We want a crystal with a band gap of 4.909 eV, give or take 0.200 eV, from a set of 10 crystals that contain rubidium. Each candidate gets its own AM05 calculation in Quantum ESPRESSO 7.5. Relaxation of the structures was done separately, with PBE. The table below gives the mean atomic mass of each candidate, which is known beforehand.

| candidate | structure | mean atomic mass (u) |
|---|---|---|
| Rb2ZrF6 | P-3m1 | 41.79 |
| Rb2HfF6 | P-3m1 | 51.49 |
| Rb2TiF6 | P-3m1 | 36.98 |
| RbCa4AsO3 | P-6m2 | 40.97 |
| Rb2PdC2 | P-3m1 | 60.28 |
| Rb4PdPtC4 | C2/m | 69.14 |
| Rb2PtC2 | P-3m1 | 78.01 |
| Rb2NaBiCl6 | P4/mmm | 61.56 |
| Rb2SnF6 | P-3m1 | 44.85 |
| RbLiSO4 | P6_3 | 26.92 |

Among crystals that contain rubidium, a higher mean atomic mass has mostly gone with a smaller band gap in earlier results. That guides the choice here.

Candidate one is Rb2PdC2, which gives 1.562 eV. Since the result is too low, we turn to RbCa4AsO3, which has a lower mean atomic mass (40.97 u). It gives 1.411 eV. RbCa4AsO3 went the wrong way, which shows that the mean atomic mass alone does not settle it. Since the result is too low, we turn to RbLiSO4, which has a lower mean atomic mass (26.92 u). It gives 5.413 eV. Since the result is too high, we turn to Rb2TiF6, which has a higher mean atomic mass (36.98 u). It gives 4.892 eV. This crystal meets the target, and we stop.